## Finding the biaxial strain in the (001) plane that gives MgSn5O6 (P4mm) a wanted minimum direct gap

At which biaxial strain in the (001) plane does the minimum direct gap of MgSn5O6 (P4mm) reach 1.59 eV, within 0.01 eV? We answer this with r2SCAN+D3(BJ) calculations in VASP. The choice is limited to -2, -1, 0, +1 and +2 %, the only settings at which runs can be made.

At +2 %, the first result is 1.71 eV. The first result, taken at an end of the range, was too high. That leaves settings on one side only, so we go on with 0 %, which yields 1.65 eV. A linear estimate from the last two runs points to about −2.0 %, so we run at −2 %, the closest setting, and get 1.58 eV. This meets the target within the tolerance, and the search ends.

Here are all the runs from this text, in the order they were carried out.

| strain (%) | minimum direct gap (eV) |
|---|---|
| 2 | 1.71 |
| 0 | 1.65 |
| −2 | 1.58 |